We looked for the strain along [1-100] under uniaxial stress at which the uniaxial stress of CuCl (wurtzite) comes to 0.294 GPa, give or take 0.060 GPa. All runs were done with PBE in GPAW. Runs exist for -2, -1, +1 and +2 % and for no other settings.

Starting at -1 %, we get -0.287 GPa.

So far the result is too low. We know that more stretching needs more tensile stress, so the search moves to +1 %. That run gives 0.302 GPa.

This is close enough to the target of 0.294 GPa, and the search ends after two runs.

By interpolation between runs, the setting for exactly 0.294 GPa is about +0.97 %.